Question: which share of As replaced by P brings the lattice parameter c of Ga2SbAs (P3m1) to 6.924 Å, within 0.004 Å? We use MACE-MPA-0 calculations in MACE to find out. Only the settings 0, 33.3, 66.7 and 100 % can be used for the runs.

The first run is at 100 %. It gives 6.840 Å. Our first run took an end setting. The value came out too low. So we can only move in one direction. We try 33.3 % and get 6.895 Å. That was the right direction, but we are not there yet. Next we run at 0 %. It gives 6.925 Å. This lies within the tolerance. The search took three runs.